Screening crystals that contain aluminium by shear modulus

To find which of 11 crystals that contain aluminium has a shear modulus of 47.5 GPa, within 4.0 GPa, we run SCAN calculations in VASP on one candidate at a time. Earlier calculations give the formation energy of each candidate:

| candidate | formation energy (eV/atom) |
|---|---|
| AlAs (wurtzite) | -0.594 |
| Al3BiSbP (P3m1) | -0.199 |
| Al2SbAs (P-4m2) | -0.367 |
| Al3SbAs2 (P3m1) | -0.430 |
| CaZrAl2O6 (P4/mmm) | -3.326 |
| Al2InAsP2 (I-4m2) | -0.551 |
| Al4As3P (P-43m) | -0.634 |
| ZrAl2PbO6 (P4/mmm) | -2.865 |
| Al2BAsP2 (I-4m2) | -0.340 |
| AlPd (CsCl type) | -1.045 |
| YAlO3 (R32) | -3.480 |

In earlier results for crystals that contain aluminium, the shear modulus mostly falls as the formation energy rises, so a higher formation energy points to a lower shear modulus. This guides our choice.

We start with Al2InAsP2. Its shear modulus comes out as 33.5 GPa.

This lies below the target. A crystal with a lower formation energy comes next, namely AlPd (-1.045 eV/atom), and the result is 65.7 GPa.

From the last two results, a linear estimate gives a formation energy of about -0.766 eV/atom. We take Al4As3P, the nearest remaining crystal at -0.634 eV/atom, and get 45.7 GPa.

That matches 47.5 GPa closely enough, and we have found our crystal.